Using r2SCAN in VASP, I went through 9 crystals of space group P-3m1 one at a time to find one with a Fermi velocity of 5.60 ×10⁵ m/s, allowing 0.10 ×10⁵ m/s. All structures had been relaxed with PBE first, and the calculations here were done on those.

I already had the mean atomic mass for all candidates:

| candidate | mean atomic mass (u) |
|---|---|
| VMnAs2 | 63.93 |
| PdPtSn2 | 134.73 |
| TaMoN2 | 76.23 |
| TaW2 | 182.88 |
| HfTiN2 | 63.59 |
| NiCuSb2 | 91.44 |
| MnNiAs2 | 65.87 |
| Ti2CN | 30.44 |
| NiAgSb2 | 102.52 |

For crystals of space group P-3m1, a higher mean atomic mass had mostly gone with a higher Fermi velocity in earlier results. I chose candidates with that in mind.

The first candidate was PdPtSn2, and its Fermi velocity came out as 9.07 ×10⁵ m/s.

Since the value was too high, I went for HfTiN2, with a lower mean atomic mass of 63.59 u. It came out at 4.36 ×10⁵ m/s.

Joining the last two results with a straight line gave about 82.32 u for the mean atomic mass needed. I picked TaMoN2 (76.23 u), the nearest one left, and got 6.17 ×10⁵ m/s.

A straight line through the last two results put the target at a mean atomic mass of about 72.25 u. Of the crystals left, MnNiAs2 came nearest (65.87 u), and it gave 5.58 ×10⁵ m/s.

The result was within the tolerance, so the search among the crystals ended here after four runs.